Matching a wanted minimum direct gap within crystals of three elements

Here 10 crystals of three elements are checked one at a time for a minimum direct gap of 1.71 eV, to within 0.05 eV, using HSEsol in VASP. The crystal structures were relaxed beforehand with r2SCAN+D3(BJ).

For guidance, here is the known mean atomic mass of each candidate.

| candidate | structure | mean atomic mass (u) |
|---|---|---|
| NbBiC2 | P6_3mc | 81 |
| Al2TeSe | P-6m2 | 65 |
| Ga2TeSe | P-6m2 | 87 |
| BiSbSe3 | R3m | 114 |
| W4Se5O3 | Cm | 98 |
| InSbSe3 | R3m | 95 |
| Mo2Se3S | Pmn2_1 | 77 |
| Bi2Te2Se | R-3m | 150 |
| MoTeSe | Pmn2_1 | 101 |
| In2TeSe | P-6m2 | 109 |

For crystals of three elements, the mean atomic mass and the minimum direct gap have mostly moved in opposite directions in earlier results. So we pick candidates with that in mind.

First up is MoTeSe, with a minimum direct gap of 0.18 eV. That is too low, so next is a crystal with a lower mean atomic mass. This is Al2TeSe, at 65 u, and it gives 1.89 eV. By a linear estimate, the target needs a mean atomic mass of about 69 u. Among the remaining crystals, Mo2Se3S is closest at 77 u. Its result is 1.72 eV. Found it after three runs. The search ends.